**Finding a crystal with a set lattice parameter a among crystals of space group P6_3mc**

Aim: among 10 crystals of space group P6_3mc, find one with a lattice parameter a of 4.82 Å (tolerance 0.05 Å). Each candidate is calculated in turn with rVV10, using Quantum ESPRESSO 7.5. Known mean atomic mass for all candidates:

| candidate | mean atomic mass (u) |
|---|---|
| PbI2 | 153.67 |
| SiC | 20.05 |
| HgS | 116.33 |
| MoTe2 | 117.05 |
| MgS | 28.18 |
| PbCl2 | 92.70 |
| WS2 | 82.65 |
| PbBr2 | 122.34 |
| MoS2 | 53.36 |
| SnS2 | 60.94 |

For crystals of space group P6_3mc, a higher mean atomic mass has mostly gone with a larger lattice parameter a in earlier results. This guides the choice here.

Run 1: MgS, with a lattice parameter a of 4.03 Å.

That is below the target. Moved to a higher mean atomic mass with PbCl2, at 92.70 u. Result: 4.79 Å.

This is the crystal sought (target 4.82 Å). Search stopped after two runs.